Screening crystals of three elements for a target density

The question was which of 8 crystals of three elements had a density of 7.0 g/cm³, within 0.2 g/cm³. The density was calculated for one candidate at a time with HSE06 in VASP 6.6.1. The following table gives the known mean atomic mass of each candidate.

| candidate | structure | mean atomic mass (u) |
|---|---|---|
| CsZnAs | P-6m2 | 91.1 |
| Ga2TeSe | Ima2 | 86.5 |
| Al2SbAs | P-6m2 | 62.7 |
| Be8S7O | Imm2 | 19.5 |
| Mg3ZnS4 | P-43m | 33.3 |
| Zr3SnO8 | Immm | 43.4 |
| CdSiP2 | I-42d | 50.6 |
| Pb2Bi2O7 | Fd-3m | 85.9 |

Among crystals of three elements, a higher mean atomic mass had mostly gone with a higher density in earlier results. The choice was guided by this.

The calculation for Be8S7O, the starting candidate, gave 2.4 g/cm³. A candidate with a higher mean atomic mass was needed because the result was too low. Pb2Bi2O7, with 85.9 u, gave 9.8 g/cm³. Drawing a straight line through the previous two results pointed to a mean atomic mass of about 60.8 u. Among those left, Al2SbAs (62.7 u) was closest. Its result was 5.1 g/cm³. The search stopped at this point. Its guiding rule, applied to the results obtained so far, pointed to a mean atomic mass between 62.7 u and 85.9 u. No untried candidate had a mean atomic mass in that interval. The nearest value found was 5.1 g/cm³, for Al2SbAs.